The target is an electronic permittivity of 3.4, within 0.1. The candidates are 10 crystals that contain rubidium. They are calculated one after the other with LDA in VASP. The band gap of every candidate has been calculated before. These values appear in the table.

| candidate | band gap (eV) |
|---|---|
| RbAg3Cl4 (Pm-3m) | 0.800 |
| Rb2S (antifluorite) | 1.908 |
| RbLaO2 (R-3m) | 3.167 |
| RbF (rock salt) | 5.671 |
| Rb2TeBr3Cl3 (Fmm2) | 1.734 |
| Cs2RbYF6 (Fm-3m) | 6.327 |
| Rb2TeBr6 (Fm-3m) | 1.564 |
| Rb2CdSe2O6 (R-3m) | 4.003 |
| RbBr (CsCl type) | 4.116 |
| RbYTe2 (R-3m) | 1.022 |

The choice is guided by earlier results. For crystals that contain rubidium, a larger band gap mostly means a lower electronic permittivity.

The first candidate is RbAg3Cl4. Its electronic permittivity comes out at 4.8. Too high. Next comes RbLaO2, whose band gap is larger at 3.167 eV. Its result is 3.9. Drawing a straight line through the last two points gives a band gap near 4.482 eV. RbBr, at 4.116 eV, is the nearest remaining choice. It yields 3.2. By a linear estimate, the target corresponds to a band gap of about 3.845 eV. Among those left, Rb2CdSe2O6 (4.003 eV) is closest. The calculation gives 3.4. This is within the tolerance. The search is complete.